This section describes a search for the biaxial strain in the (001) plane that brings the strain normal to the plane of B4PN3 (Cm) to -0.4 %, with a tolerance of 0.1 %. All runs use r2SCAN in VASP 6.6.1. Only the settings -1.5, -0.75, +0.75 and +1.5 % are available for runs.

Starting at -1.5 %, the first result is 0.8 %. Because a crystal that is stretched in a plane usually gets thinner across it and the current value is too high, -0.75 % is chosen for the next run. It yields 0.4 %. A linear estimate places the target at about +0.75 %. Since +0.75 % is the nearest setting available, the next run is made there, with a result of -0.4 %. The target is thereby met within the tolerance, so no further runs are made.

The table below lists each run described above, in the order of execution.

```
strain (%)  normal strain (%)
-1.5                      0.8
-0.75                     0.4
0.75                     -0.4
```